I want the strain along [0001] under uniaxial stress that brings the band gap of GaAlN2 (P3m1) to 3.280 eV, within 0.020 eV, and I find it through r2SCAN calculations in VASP 6.6.1. Only the following settings can be used for a run: 0, +1, +2 and +3 %.

The run at +3 % comes first and gives 3.075 eV.

Because the first run, at the end of the range, gave a value that was too low, I could only move in one direction. I chose +2 % and obtained 3.187 eV.

From the last two runs, a linear estimate gives roughly +1.2 %. I use +1 %, as close as the settings allow, and get 3.290 eV.

The search is complete after three runs, as the result falls within the tolerance.